Selecting among tantalum-doped crystals by substitution energy

We search 10 tantalum-doped crystals for a substitution energy of 3.4 eV, allowing 0.2 eV. One candidate at a time is calculated with PBE in Quantum ESPRESSO. Before the search, the change in volume per atom of each candidate is known from previous calculations, as listed below.

\begin{tabular}{lrrr}
\hline
candidate & crystal structure & defect & change in volume (\%) \\
\hline
Hf3TiO8 & I-42m & Ta-doped, cell of 24 atoms & -1.049 \\
ZrWN2 & P-6m2 & Ta-doped, cell of 32 atoms & 0.387 \\
WN & WC type & Ta-doped, cell of 36 atoms & 0.295 \\
ReWO6 & P4/mmm & Ta-doped, cell of 32 atoms & 0.996 \\
V & bcc & Ta-doped, cell of 32 atoms & 1.178 \\
TiN & rock salt & Ta-doped, cell of 32 atoms & 0.932 \\
ScNi2 & cubic Laves & Ta-doped, cell of 24 atoms & -0.861 \\
Zr3HfO8 & Amm2 & Ta-doped, cell of 24 atoms & -0.672 \\
ScN & rock salt & Ta-doped, cell of 32 atoms & -0.984 \\
GeSn3O8 & Immm & Ta-doped, cell of 24 atoms & 1.058 \\
\hline
\end{tabular}

Earlier results hold a useful trend for tantalum-doped crystals. Their substitution energies mostly fall as their changes in volume per atom rise, so a larger change in volume per atom points to a lower substitution energy, and this guides the choice.

Starting with Ta-doped ReWO6, the substitution energy comes out as -1.5 eV. The result is too low. With a smaller change in volume per atom of -0.984 %, Ta-doped ScN is next and gives 0.5 eV. This is too low, so the next candidate has a smaller change in volume per atom: Ta-doped Hf3TiO8, at -1.049 %. It gives 3.4 eV. The match is within the tolerance, so the search over crystals is complete.